# Target minimum direct gap of Zn2SiGeN4 (Pc): determination of the biaxial strain in the (001) plane

At which biaxial strain in the (001) plane does the minimum direct gap of Zn2SiGeN4 (Pc) reach 2.64 eV, within 0.02 eV? Calculations with PBE+D3 in CP2K answer this. The crystal structures were relaxed beforehand with PBEsol. The accessible settings are limited to 0, +0.75, +1.5 and +2.25 %.

Starting at 0 % gives 2.87 eV. With the first run at an extreme setting giving too high a value, the search can continue on one side only. It continues with +1.5 %, which gives 2.69 eV. A straight line through the last two runs reaches the target at about +1.92 %. The nearest available setting, +2.25 %, gives 2.57 eV. The search ends without a match. Settings +1.5 % and +2.25 % are neighbours whose results bracket 2.64 eV, yet both fall outside the tolerance. Closest is +1.5 %, at 2.69 eV, and a straight line between the two results meets the target near +1.81 %.